# Searching crystals of space group R3m for a target heat capacity at 300 K

This protocol describes a search through 12 crystals of space group R3m for a heat capacity at 300 K of 22.2 J/(K·mol of atoms), within 0.1 J/(K·mol of atoms). The candidates are calculated one by one with UPET at the PET-OMAD-S level. Before the search, the mean atomic mass of each candidate is available. The values are these:

```json
[
  {"candidate": "Si7Sn", "mean atomic mass (u)": 39},
  {"candidate": "Al2SbAs", "mean atomic mass (u)": 63},
  {"candidate": "In2PN", "mean atomic mass (u)": 69},
  {"candidate": "Si7Ge", "mean atomic mass (u)": 34},
  {"candidate": "GaAlAs2", "mean atomic mass (u)": 62},
  {"candidate": "Al4SbAs2P", "mean atomic mass (u)": 51},
  {"candidate": "ZnBeTeSe", "mean atomic mass (u)": 70},
  {"candidate": "In4AsP3", "mean atomic mass (u)": 78},
  {"candidate": "ZnCdTeSe", "mean atomic mass (u)": 96},
  {"candidate": "Al4AsP3", "mean atomic mass (u)": 34},
  {"candidate": "Si3Sn", "mean atomic mass (u)": 51},
  {"candidate": "CdPbTeSe", "mean atomic mass (u)": 132}
]
```

To guide the choice, we rely on a trend seen in earlier results for crystals of space group R3m: where the mean atomic mass is higher, the heat capacity at 300 K is mostly higher as well.

1. We start with ZnCdTeSe and obtain a heat capacity at 300 K of 24.2 J/(K·mol of atoms).
2. The value exceeds the target. A candidate with a lower mean atomic mass is GaAlAs2 (62 u), and its result is 22.8 J/(K·mol of atoms).
3. The result is above the target. We therefore choose a candidate with a lower mean atomic mass, namely Al4SbAs2P (51 u), and obtain 22.1 J/(K·mol of atoms).

Al4SbAs2P meets the target of 22.2 J/(K·mol of atoms) with 22.1 J/(K·mol of atoms). The search took three runs.